Question: for which biaxial strain in the (0001) plane is the band gap of WMoSeS3 (P3m1) equal to 0.940 eV, within 0.030 eV? I settle it with calculations at the GLLB-SC level in GPAW. I took the crystal structures from earlier relaxations with PBE+D3(BJ). The settings available to me are -1.6, -0.8, 0, +0.8 and +1.6 %, and nothing in between.

My first calculation is at +0.8 %, and the result is 0.411 eV. The result falls short of the target. I do not yet know the direction, so I try 0 % next, giving 0.627 eV. A linear estimate from the last two runs puts the target at about −1.16 %. I use the nearest setting, −0.8 %, and obtain 0.852 eV. The direction was right, the step too small, so I try −1.6 % further on, which gives 0.927 eV. This satisfies the tolerance, so no further run is needed.

All runs from the steps above are listed below in the order I made them.

```
strain (%)	band gap (eV)
0.8	0.411
0	0.627
-0.8	0.852
-1.6	0.927
```